Target: a Debye temperature of 278 K, within 10 K. Candidates: 9 crystals of space group C222. Method: PBE in VASP, one candidate per run. The following table lists the candidates with their mean atomic masses, which are known beforehand.

| candidate | mean atomic mass (u) |
|---|---|
| ZrHf3O8 | 63 |
| In6AsP5 | 77 |
| Ta2NbSi6 | 69 |
| ZrTa2Si6 | 69 |
| AlGa4InAs6 | 73 |
| TiTa2Si6 | 64 |
| Zn6Te4SeS | 84 |
| HfGe2SnO8 | 48 |
| ZrHfGe2O8 | 45 |

Earlier results show that Debye temperatures of crystals of space group C222 mostly fall as their mean atomic masses rise. The choice of candidates follows this.

First run: HfGe2SnO8, with a Debye temperature of 442 K. Above target. Next is TiTa2Si6, with a higher mean atomic mass (64 u). Result: 581 K. The result for TiTa2Si6 does not follow the trend in mean atomic mass. The search is continued with this in mind. Since the value is above the target, In6AsP5 is chosen next for its higher mean atomic mass of 77 u. It yields 280 K. This meets the target of 278 K, so the search ends with this crystal after three runs.